### Which of the crystals of 5 elements has the wanted effective electron mass

Which of 10 crystals of 5 elements has an effective electron mass of 0.437 mₑ, within 0.020 mₑ? We calculate the effective electron mass for one candidate at a time with r2SCAN+D3(BJ) in VASP. The structures were relaxed beforehand with r2SCAN.

Each candidate's band gap, taken from earlier calculations:

| candidate | band gap (eV) |
|---|---|
| RbCaCO3F (P-6m2) | 4.962 |
| ZnGa2In2CdO8 (Pm) | 1.467 |
| MgZnGa2In2O8 (Pm) | 2.160 |
| ZnCu2SnSeS3 (C2) | 0.404 |
| GaInH6N2F6 (Cm) | 5.587 |
| ZnAg2HgAs2S6 (P1) | 1.769 |
| AlGaInSbAs2 (C2) | 0.520 |
| RbZnCO3F (P-6m2) | 1.679 |
| CdAg2HgAs2S6 (P1) | 1.645 |
| RbCdCO3F (P-6m2) | 2.383 |

For crystals of 5 elements, earlier results show that a larger band gap mostly goes with a larger effective electron mass. This guides the choice. AlGaInSbAs2 is tried first. Its effective electron mass is 0.053 mₑ. This lies below the target. We move to a larger band gap and pick RbCaCO3F (4.962 eV). It gives 0.567 mₑ. This lies above the target. We move to a smaller band gap and pick RbCdCO3F (2.383 eV). It gives 0.425 mₑ. This is the crystal we looked for.